## Biaxial strain in the (010) plane and the band gap of BiSBr (Pnma)

The aim is to find the biaxial strain in the (010) plane at which the band gap of BiSBr (Pnma) reaches 1.95 eV, within 0.01 eV. This is determined by calculations with rev-vdW-DF2 in VASP 6.6.1. The admissible settings for a run are limited to 0, +1.2, +2.4 and +3.6 %.

The search begins at +1.2 %, where the result is 1.91 eV. The value lies below the target. To establish the direction, a second run is made at 0 %, with the result 1.86 eV. Drawing a straight line through the two latest results gives about +2.2 % for the target. The run is made at +2.4 %, the nearest available setting, and yields 1.95 eV. As this is within the tolerance of the target value, no further runs were made. The search required three runs.